**Tuning the mean nearest-neighbour distance of Al3Co (P4/mmm) through the thickness of a film with (110) faces**

The question addressed by these PBE calculations in VASP is at which thickness of a film with (110) faces the mean nearest-neighbour distance of Al3Co (P4/mmm) equals 2.5213 Å, within a tolerance of 0.0009 Å. Runs can be performed at 3.9, 5.8, 7.8 and 9.7 Å, and at no settings in between.

We start at 9.7 Å, where the calculation yields 2.5125 Å. The opening run sat at one end of the available settings, and the value it produced was too low. The remaining candidates all lie on one side, so 7.8 Å comes next. Its result is 2.5174 Å.

The direction was correct, but the step fell short. Continuing to 5.8 Å gives 2.5212 Å. This meets the target of 2.5213 Å within the tolerance, so the search stops after three runs.